**Tuning the electron affinity of AlP (zinc blende) by thickness of a film with (110) faces**

For AlP (zinc blende), the thickness of a film with (110) faces is sought that gives an electron affinity of 4.73 eV to within 0.01 eV. Each setting is evaluated with LDA in GPAW. The crystal structures were relaxed beforehand with PBEsol. Because the runs were restricted to 3.9, 7.7, 11.6 and 15.5 Å, intermediate settings are not considered here.

At 3.9 Å, the initial calculation yields 4.01 eV. Because the opening run at the extreme end of the range already produced a value below the target, the search could move in one direction only. At 11.6 Å the result was 4.73 eV. With this value inside the tolerance, no further runs are needed.